# Finding the strain along [0001] under uniaxial stress that gives WN (WC type) the right Fermi velocity

At what strain along [0001] under uniaxial stress does WN (WC type) arrive at a Fermi velocity of 7.08 ×10⁵ m/s, give or take 0.01 ×10⁵ m/s? The search below answers this with TPSS calculations in Quantum ESPRESSO 7.5. The crystal structures used here had previously been brought to equilibrium with r2SCAN. Because runs can only be performed at 0, +1.5, +3 and +4.5 %, the question comes down to choosing among these settings.

At +1.5 %, the opening run comes out at 7.06 ×10⁵ m/s.
This result is below the target, and one run alone cannot show which way the setting should move, so the next run is made at +4.5 %, giving 6.94 ×10⁵ m/s.
The result moved the wrong way, and a run on the other side at 0 % gives 7.08 ×10⁵ m/s.
That is within the tolerance, so the search ends there, after three runs.

Taken together, the calculations described so far appear in the following table in the order in which they were run.

```
strain (%)  mean Fermi velocity (×10⁵ m/s)
1.5                                   7.06
4.5                                   6.94
0                                     7.08
```